I searched for the pressure at which the mean nearest-neighbour distance of AlSb (zinc blende) is 2.612 Å, give or take 0.003 Å, using revTPSS in VASP. Runs are possible at 0, 1.5, 3 and 4.5 GPa and at no setting in between.

Starting at 1.5 GPa, the calculation gave 2.653 Å.

With the current value too high, and given that pressure usually brings the atoms closer together, the sensible next step was 4.5 GPa. It produced 2.613 Å.

With 2.613 Å at 4.5 GPa, the target of 2.612 Å is reached, in two runs altogether.